The target for NaF (rock salt) is a maximum zone-centre phonon frequency without LO shift of 215.08 cm⁻¹, within 2.00 cm⁻¹. The setting to find is the biaxial strain in the (111) plane, and PBE calculations in VASP are used for it. Keep in mind that runs are restricted to -2, -1, 0, +1 and +2 %.

A first run at −2 % comes out at 247.90 cm⁻¹. Too high on the first run, at the edge of the range. Only one direction is left to search. With 0 %, the result is 229.00 cm⁻¹. Closer, but not there yet. We continue to +2 % and get 215.13 cm⁻¹. This meets the target, and we stop.